This search seeks the biaxial strain in the (0001) plane at which the in-plane stress of MnRuAs (P-62m) equals 6.643 GPa within 0.800 GPa, computed with PBEsol in GPAW 26.7.0. Calculations are available only at -3, -1.5, +1.5 and +3 %.

At -1.5 %, the result is -4.541 GPa. The result so far is too low. Given that more stretching needs more tensile stress, +1.5 % is run next and yields 3.797 GPa. A linear estimate from the last two runs points to about +2.5 %. We run the nearest setting, +3 %, and obtain 6.263 GPa. The result lies within tolerance, so the search stops after three runs.